Among 10 crystals that contain boron, one with a density of 4.613 g/cm³, within 0.100 g/cm³, was sought. Candidates were calculated one after another with PBEsol+D3(BJ), using GPAW. The candidates are listed below with their known mean atomic mass.

```
candidate         mean atomic mass (u)
B6Bi (R-3m)                       39.1
B2SbAs (P-4m2)                    54.6
GaBP2 (P3m1)                      35.6
BP (zinc blende)                  20.9
BP (NiAs type)                    20.9
InBP2 (R3m)                       46.9
BP (rock salt)                    20.9
BN (zinc blende)                  12.4
B6O (R-3m)                        11.6
MgB2 (P6/mmm)                     15.3
```

The search was guided by a trend seen earlier for crystals that contain boron: where the mean atomic mass was higher, the density was mostly higher as well.

The calculation for B6Bi, the starting candidate, gave 6.249 g/cm³. A candidate with a lower mean atomic mass was needed because the result was too high. MgB2, with 15.3 u, gave 2.760 g/cm³. Too low. The search moved to a higher mean atomic mass and chose GaBP2, at 35.6 u, which gave 3.821 g/cm³. The search stopped at this point. Its guiding rule, applied to the results obtained so far, pointed to a mean atomic mass between 35.6 u and 39.1 u. No untried candidate had a mean atomic mass in that interval. The nearest value found was 3.821 g/cm³, for GaBP2.